**Screening of crystals that contain gallium for a target effective electron mass**

Among 13 crystals that contain gallium, the aim was to find one with an effective electron mass of 0.181 mₑ, within 0.020 mₑ. Each candidate was calculated separately with PBEsol in CP2K. All crystals had first been relaxed with r2SCAN, and these structures were then used for the calculations.

For each candidate, the minimum direct gap was known from earlier calculations. The values were as follows.

| candidate | structure | minimum direct gap (eV) |
|---|---|---|
| LuYGa2O6 | Imm2 | 3.70 |
| LaGa2BiO6 | I-42m | 2.44 |
| Y5GaN6 | Amm2 | 0.66 |
| Ga5AsP3N | Imm2 | 0.40 |
| BaGaBO4 | Pnma | 3.61 |
| Sc5GaN6 | Amm2 | 1.45 |
| GaCuW2O8 | C2/c | 0.87 |
| AlGaIn3P5 | R3m | 0.71 |
| SrGaBO4 | Pnma | 3.70 |
| AlGa2InO6 | R3 | 2.76 |
| LaYGa2O6 | I-42m | 3.48 |
| GaPbBO4 | Pnma | 3.23 |
| AlGa2In2P5 | Cm | 1.22 |

For crystals that contain gallium, earlier results had shown that a larger minimum direct gap mostly went with a larger effective electron mass. The next candidate was chosen with this in mind.

1. First, GaPbBO4 was calculated, giving an effective electron mass of 0.704 mₑ.
2. Since the result was above the target, I moved to a smaller minimum direct gap and took Sc5GaN6 (1.45 eV). This gave 0.476 mₑ.
3. The value was too high. The next candidate therefore had a smaller minimum direct gap: Y5GaN6, with 0.66 eV, which gave 0.285 mₑ.
4. Because the result was too high, the search turned to a smaller minimum direct gap. Ga5AsP3N, with a minimum direct gap of 0.40 eV, gave 0.064 mₑ.

In total, four runs were made. Judging from the results and the rule used for the search, the minimum direct gap of the wanted crystal was expected to lie between 0.40 eV and 0.66 eV. None of the remaining candidates had a minimum direct gap in this range, so the search ended there. The closest value had been 0.285 mₑ, obtained for Y5GaN6.